Pressure as a control parameter for the minimum direct gap of Sr2TaBiO6 (Amm2)

This section determines which pressure brings the minimum direct gap of Sr2TaBiO6 (Amm2) to 1.693 eV within 0.020 eV, using PBEsol in VASP. Calculations are available only at 0, 1.5, 3 and 4.5 GPa.

At 0 GPa, the starting point, the value is 1.629 eV.
A value that is too low at the extreme setting of the range leaves only one direction open. The search continued with 3 GPa and obtained 1.748 eV.
A linear estimate from the last two runs places the target near 1.6 GPa. The closest setting that can be used is 1.5 GPa, and it yields 1.658 eV.
The search ends without a suitable setting. The target 1.693 eV lies between the results for the neighbouring settings 1.5 GPa and 3 GPa, but neither falls within the tolerance. The closest is 1.5 GPa, with 1.658 eV, and a straight line between the two results reaches the target at about 2.1 GPa.